A search among crystals that contain barium for a given Young's modulus

It is asked which of 9 crystals that contain barium has a Young's modulus of 90 GPa, within 8 GPa. The Young's modulus is calculated with PBEsol in VASP for one candidate at a time. Values of the formation energy are available from earlier calculations for all candidates and are summarised in the following table.

| candidate | structure | formation energy (eV/atom) |
|---|---|---|
| BaLi4N2 | I4_1/amd | −0.458 |
| BaCaC2O6 | R-3m | −2.341 |
| Ba2ZrTaO6 | Fm-3m | −3.200 |
| BaPbH6 | R-3m | 0.135 |
| BaCuAs | P-6m2 | −0.774 |
| BaNaTa2O6 | P4/mmm | −2.891 |
| Ba2ZrTiO6 | P4/mmm | −3.298 |
| BaAlSi | P-6m2 | −0.416 |
| Ba3MgO4 | Pm-3m | −2.334 |

In earlier results for crystals that contain barium, the Young's modulus mostly falls as the formation energy rises, a higher formation energy going with a lower Young's modulus. This trend guides the selection.

For the first candidate, Ba2ZrTaO6, the calculation gives 238 GPa.

A crystal with a higher formation energy is needed because the last value is too high. The choice falls on BaCuAs (formation energy −0.774 eV/atom), which gives 92 GPa.

Since this value lies within the tolerance, the crystal is identified as the one that was sought, two runs having been made in all.